Target: strain normal to the plane of Si2GeN4 (Pm) equal to −0.7 %, tolerance 0.2 %. Variable: biaxial strain in the (001) plane. Method: PBE. Program: GPAW. Runs are available only at the following settings: -2, -1, +1 and +2 %.

The initial calculation at +2 % yields −1.5 %. Because a crystal that is stretched in a plane usually gets thinner across it, and the value obtained so far is too low, the search moves to −1 %. This run gives 0.8 %.

The last two results, joined by a straight line, put the target near +1.0 %. The run is made at +1 %, the closest available setting, and gives −0.7 %. This value lies within the tolerance around the target of −0.7 %, so the search stops here.